To find an electron affinity of 2.94 eV within 0.09 eV among 12 films with (11-20) faces, candidates are calculated one at a time with PBE in CP2K 2026.2. Structural relaxation was carried out beforehand with PBEsol. From earlier calculations, the candidates have the following band gaps.

\begin{tabular}{lrrr}
\hline
candidate & crystal structure & film & band gap (eV) \\
\hline
YScAl2N4(11-20) & R-3m & 6.2 Å & 1.474 \\
NaYSO(11-20) & P3m1 & 4.2 Å & 2.673 \\
ScAlO3(11-20) & R3c & 7.6 Å & 3.724 \\
BaSrHgAs2(11-20) & P3m1 & 9.2 Å & 0.851 \\
AlN(11-20) & P6\_3/mmc & 13.2 Å & 2.143 \\
CaAl2Si2(11-20) & – & 8 Å, Ca at the surface & 0.458 \\
Pb2SeS(11-20) & R-3m & 4.2 Å & 1.652 \\
LiBiO3(11-20) & R-3c & 5.4 Å & 0.505 \\
Mg4SiGe(11-20) & R-3m & 4.5 Å & 0.452 \\
K2ZnCdBi2(11-20) & P-6m2 & 7.2 Å & 0.224 \\
Ge2TeSe(11-20) & R3m & 6.1 Å & 0.507 \\
TlBiTe2(11-20) & R-3m & 9.0 Å & 0.615 \\
\hline
\end{tabular}

The choice uses the trend found earlier for films with (11-20) faces: a larger band gap mostly comes with a smaller electron affinity.

The search begins with YScAl2N4(11-20), with an electron affinity of 2.11 eV. Too low. The next candidate has a smaller band gap: TlBiTe2(11-20), at 0.615 eV, gives 3.78 eV. Linearly, the last two results point to a band gap of about 1.047 eV. Among the remaining candidates, BaSrHgAs2(11-20) (0.851 eV) is closest. It gives 2.98 eV. This is the crystal sought, and the search ends.